The task is to find, among 8 crystals that contain magnesium, a crystal with a minimum direct gap of 3.94 eV, give or take 0.10 eV. Calculations with PBE+D3, carried out in GPAW, are made for one candidate after another. Before these calculations, the crystal structures had been relaxed with a different method, namely r2SCAN. The mean atomic mass is already known for every candidate, and the table below lists it.

```
candidate      structure  mean atomic mass (u)
MgSiO3               R-3                  20.1
MgCd5S6               Cm                  64.9
MgZn2O3             Imm2                  33.8
Mg2Si       antifluorite                  25.6
Mg2SiGeO6             Cc                  24.5
MgTe           rock salt                  76.0
MgSnAs2            I-42d                  73.2
CaMg2CdSe4            Cm                  64.6
```

The choice of candidates is guided by what earlier results show for crystals that contain magnesium, namely that those with a higher mean atomic mass mostly have a smaller minimum direct gap.

We start with MgSnAs2, for which the calculation gives 0.55 eV. That result is too low, so a crystal with a lower mean atomic mass comes next: Mg2Si, whose mean atomic mass is 25.6 u. It gives 1.80 eV. Because the last value is too low, the next candidate should have a lower mean atomic mass. MgSiO3, at 20.1 u, is chosen and yields 6.39 eV. The linear estimate based on the two most recent results is a mean atomic mass of about 23.0 u. Mg2SiGeO6 comes closest among the remaining crystals, at 24.5 u, and gives 3.91 eV. The target is met by Mg2SiGeO6, at 3.91 eV. This took four runs.